# Maximum zone-centre phonon frequency without LO shift across crystals of space group R-3m: search for a target value

Goal: among 11 crystals of space group R-3m, find one with a maximum zone-centre phonon frequency without LO shift of 499 cm⁻¹ within 30 cm⁻¹. Each candidate is calculated in turn with PBE using GPAW 26.7.0. Each candidate's mean nearest-neighbour distance, known from earlier calculations, is shown in the table.

```
candidate	mean nearest-neighbour distance (Å)
ZnAl	2.77
SnPbSe2	3.05
LuTlO2	2.43
SiC	1.76
RbLuSe2	3.00
LiRhO2	2.12
GeC	1.79
K2BrCl	3.23
SnC	1.89
CuRhO2	1.91
NbMn	2.59
```

Among crystals of space group R-3m, earlier results show that a larger mean nearest-neighbour distance mostly goes with a lower maximum zone-centre phonon frequency without LO shift, and the choice follows this. With RbLuSe2 as the starting point, the result is 167 cm⁻¹. Below target, so the search moves to a smaller mean nearest-neighbour distance: LuTlO2 at 2.43 Å gives 462 cm⁻¹. That is too low, so a crystal with a smaller mean nearest-neighbour distance is next: LiRhO2, whose mean nearest-neighbour distance is 2.12 Å. It gives 486 cm⁻¹. With a result matching 499 cm⁻¹, this crystal is the one looked for. It took three runs.